The task is to find, among 11 crystals that contain arsenic, a crystal whose band gap is 2.1 eV within 0.1 eV. The calculations use HSE06+D3(BJ) in VASP 6.6.1. They are done one candidate at a time. These calculations use structures that were relaxed with r2SCAN. Each candidate's mean atomic mass is known in advance, as follows:

```
candidate            mean atomic mass (u)
Al5In3Sb3As2P3 (Pm)                  68.0
In3SbAsP (Pm)                        95.4
AlIn4As3P2 (R3m)                     77.3
In3Sb2As (I-4m2)                    110.5
Al2InAs2P (P3m1)                     58.3
CdGeAs2 (I-42d)                      83.7
Ga2InAsN2 (Cm)                       59.5
InAs (zinc blende)                   94.9
BeSnAs2 (I-42d)                      69.4
AlGa2As2P (Pm)                       57.9
Ga2InAsP2 (Cm)                       65.2
```

We know something from earlier results. In crystals that contain arsenic, the band gap is mostly smaller when the mean atomic mass is higher. The search uses this.

First candidate: BeSnAs2, with a band gap of 1.4 eV. Too low. The next choice is Al2InAs2P, whose mean atomic mass is lower, at 58.3 u. Its result is 2.2 eV. This is the crystal we wanted. No further candidates are needed.